## Finding the pressure that gives SrHfAl2O6 (R32) the wanted minimum direct gap

The target is a minimum direct gap of 4.466 eV for SrHfAl2O6 (R32), within 0.010 eV, and the setting to be found is the pressure. All runs use r2SCAN in GPAW. Runs are possible at 0, 4, 8 and 16 GPa and at no other setting.

At 0 GPa, the first calculation gives 4.346 eV. The starting setting sat at the edge of what is available, and the value it produced is too low. That leaves only settings on one side. Running 8 GPa next gives 4.465 eV. With this result inside the tolerance, the search for 4.466 eV is complete after two runs.